TiRu (CsCl type): setting the minimum optical phonon frequency by varying the biaxial strain in the (110) plane

The question is at which biaxial strain in the (110) plane the minimum optical phonon frequency of TiRu (CsCl type) reaches 219 cm⁻¹, within 1 cm⁻¹. This is answered by calculations with r2SCAN in the unnamed code. Calculations can be carried out at -1.6, -0.8, +0.8 and +1.6 % only.

The first run, at −1.6 %, gives 229 cm⁻¹.

The first run was made at an extreme of the available settings, and its result was too high. Only settings on one side therefore remain, so −0.8 % was tried next. This gave 228 cm⁻¹.

The direction was correct but the step was too short. At +0.8 %, further along, 219 cm⁻¹ is obtained.

The target of 219 cm⁻¹ is thus met within tolerance, and the search stops here.